Finding the biaxial strain in the (0001) plane at which BaSi2 (CdI2 type) reaches a given mean nearest-neighbour distance

Using UPET and PET-MAD-S 1.6, we sought the biaxial strain in the (0001) plane at which the mean nearest-neighbour distance of BaSi2 (CdI2 type) comes to 2.69 Å, with a tolerance of 0.01 Å. No setting other than -4.5, -3, -1.5 and 0 % can be run.

Starting at 0 %, we obtain 2.73 Å. -1.5 % is run next, because the value is too high and stretching a crystal usually moves its atoms apart. It gives 2.71 Å. A linear estimate from the last two runs puts the target at about -3.0 %, so we run the closest setting, -3 %, and get 2.68 Å. The result is within tolerance, which ends the search after three runs.